We look for a crystal among 15 crystals that contain cadmium with a band gap of 2.29 eV, to within 0.10 eV. Each run covers one candidate, with revPBE in SIESTA. The formation energy of each candidate is known from earlier calculations:

```
candidate,structure,formation energy (eV/atom)
CdBiS2Br,C2/m,-0.60
ZnCd5O6,C2/m,-1.00
Zn2Cd4TeS5,P3m1,-0.67
Cd5Te4Se,C2/m,-0.31
CdSi2SnO7,C2,-1.91
Cd2Hg3Te3Se2,Cm,-0.40
HfCdSi2O7,C2,-2.51
MnCd3O4,P4/mmm,-1.05
Cd3HgO4,Pm-3m,-0.80
CdSi2PbO7,C2,-1.70
CaCdSeS,Pmm2,-1.25
Mg2CdPb,F-43m,0.03
Mg3Cd2Te3Se2,Cm,-0.81
Mg2ZnCd3O6,C2/m,-1.52
CdSi2GeO7,C2,-1.86
```

For crystals that contain cadmium, earlier results link a higher formation energy mostly to a smaller band gap. The next candidate is chosen accordingly.

1. We start with Mg2ZnCd3O6. Its band gap comes out as 0.66 eV.
2. This is too low, so next is a crystal with a lower formation energy: HfCdSi2O7, with -2.51 eV/atom. It gives 3.68 eV.
3. A straight line through the last two results meets the target at a formation energy of about -2.05 eV/atom, so we calculate CdSi2SnO7, the nearest remaining at -1.91 eV/atom, and get 2.32 eV.

That matches the target of 2.29 eV, so this crystal is the one sought. The search ends after three runs.